We are looking for a crystal with an elastic constant C33 of 92.6 GPa, give or take 2.0 GPa, among 11 crystals of space group I-4m2. Each candidate is calculated in turn with PET-OMat-S, using UPET.

Earlier calculations give the following values of volume per atom for the candidates.

```
candidate   volume per atom (Å³)
SrZnCuGe2                  19.70
Mg3SeS2                    24.33
Mg2HgSe2S                  26.79
Al2CuAsS2                  20.22
Be2Cd3TeS4                 22.51
In3As2P                    28.55
SrGaCuP2                   19.48
Ni2PdPt                    13.27
Hg5Te2S3                   30.71
CaMnCoP2                   14.77
Mg5TeSe2S2                 26.67
```

Earlier results for crystals of space group I-4m2 show that those with a larger volume per atom mostly have a lower elastic constant C33, which guides the choice here.

We begin with Al2CuAsS2. Its elastic constant C33 is calculated as 101.4 GPa. That is too high, so a crystal with a larger volume per atom is next: Mg3SeS2, whose volume per atom is 24.33 Å³. It gives 63.2 GPa. A straight line through the last two results puts the target at a volume per atom of about 21.17 Å³. Of those left, Be2Cd3TeS4 (22.51 Å³) is nearest, and it gives 91.6 GPa. That matches the target of 92.6 GPa. Search closed after three runs.